Matching a wanted formation energy within a set of crystals of space group Fm-3m that contain iodine

Target: a formation energy of −0.7685 eV/atom, with a tolerance of 0.0300 eV/atom. Candidates: 13 crystals of space group Fm-3m that contain iodine. Each is calculated in turn with PBE in VASP 6.6.1.

The table below lists the mean nearest-neighbour distance for each candidate, taken from earlier calculations.

```
candidate  mean nearest-neighbour distance (Å)
Cs2AgSbI6                                3.277
Li2ScInI6                                3.215
Cs2LiLaI6                                3.293
RbPb2IO6                                 2.202
LiPb2IO6                                 2.118
K3LuI6                                   3.303
Rb2SnI6                                  3.192
Li2LuInI6                                3.287
Cs2TlBiI6                                3.407
NaPb2Se6I                                2.868
Rb2HfI6                                  3.152
K3ErI6                                   3.345
K2ReI6                                   3.038
```

We choose candidates with one rule in mind: in earlier results for crystals of space group Fm-3m that contain iodine, those with a larger mean nearest-neighbour distance mostly had a lower formation energy. The calculation for Cs2TlBiI6, our first candidate, gives a formation energy of −1.0726 eV/atom. That's too low, so next is a crystal with a smaller mean nearest-neighbour distance: Rb2SnI6, at 3.192 Å. It gives −0.9947 eV/atom. The result is below the target, which points to a crystal with a smaller mean nearest-neighbour distance. For K2ReI6, with a mean nearest-neighbour distance of 3.038 Å, the value obtained is −0.7493 eV/atom. This is the crystal we were looking for, so the search ends here.